Looking through crystals that contain cadmium for a given effective electron mass

The goal is an effective electron mass of 0.066 mₑ, with a tolerance of 0.002 mₑ, among 9 crystals that contain cadmium. We work through them one by one with PBE+D4 calculations in CP2K 2026.2. The table below lists the minimum direct gap for every candidate, taken from earlier calculations.

| candidate | structure | minimum direct gap (eV) |
|---|---|---|
| Li2CdSiSe4 | I-4 | 2.45 |
| ZnCd3Te2Se2 | Pm | 0.39 |
| CdS | zinc blende | 1.10 |
| Zn3CdHgTe5 | Cm | 0.53 |
| CdSe | zinc blende | 0.56 |
| MgZn3CdTe5 | R3m | 0.92 |
| ZnCdTeSe | Pmm2 | 0.59 |
| Zn2CdSe2S | I-4m2 | 1.05 |
| Zn3CdO4 | Amm2 | 0.37 |

We can lean on what is known for crystals that contain cadmium. There, those with a larger minimum direct gap have mostly shown a larger effective electron mass, and this guides the choice.

First we calculate Zn3CdHgTe5. The result is 0.048 mₑ.

Since that's too low, we look for a larger minimum direct gap. For CdSe the minimum direct gap is 0.56 eV, and the result is 0.054 mₑ.

The result is below the target, so we pick a crystal with a larger minimum direct gap, namely ZnCdTeSe at 0.59 eV, and get 0.066 mₑ.

Since the result is within the tolerance of the target value, this is the crystal we wanted.